Screening crystals that contain selenium for a chosen band gap

The question is which of 8 crystals that contain selenium has a band gap of 1.58 eV within 0.10 eV. To answer it, we calculate the band gap with HSE06@PBE in GPAW, taking the candidates one by one. The starting point for these calculations was a set of structures already relaxed with PBE. The mean atomic mass of each candidate is known beforehand and is listed below.

| candidate | structure | mean atomic mass (u) |
|---|---|---|
| MgZnH4Se2O10 | P-1 | 23 |
| NaSbTeSe | R3m | 88 |
| ZnCd3Te2Se2 | P3m1 | 102 |
| MgZn3Se4 | Pmm2 | 67 |
| Mg3Cd3Te2SeS3 | P31m | 70 |
| CaZn3Se4 | Amm2 | 69 |
| Ba2H3Se6N | P-62m | 64 |
| Na3CaYSe4 | P-43m | 57 |

For crystals that contain selenium, earlier results suggest that the mean atomic mass and the band gap tend to move in opposite directions: a higher mean atomic mass mostly comes with a smaller band gap. This helps us choose among the candidates.

Our first choice is CaZn3Se4, for which we obtain 2.17 eV. This is too high, so a crystal with a higher mean atomic mass is chosen next: Mg3Cd3Te2SeS3, with a mean atomic mass of 70 u. It gives 1.79 eV. Since the result is too high, NaSbTeSe comes next. Its mean atomic mass of 88 u is higher. The calculation gives 1.27 eV. So the search comes to an end without finding the crystal. If the guiding rule holds, its mean atomic mass ought to lie between 70 u and 88 u, and the results gathered so far agree with that, but no candidate we have not yet tried has a mean atomic mass in this range. The closest value we obtained was 1.79 eV, for Mg3Cd3Te2SeS3.